# Which biaxial strain in the (001) plane gives CsCdF3 (cubic perovskite) the wanted strain normal to the plane

The aim is to find the biaxial strain in the (001) plane at which CsCdF3 (cubic perovskite) has a strain normal to the plane of -1.3 %, to within 0.1 %. Calculations use PBEsol in VASP 6.6.1. Calculations can be done at -2, -1, +1 and +2 % only, which sets the resolution of the answer.

A first run at +1 % yields -0.7 %.

The value so far is too high. Since a crystal that is stretched in a plane usually gets thinner across it, the next run moves to +2 %. It gives -1.3 %. The result is close enough to -1.3 %, and no further runs are needed.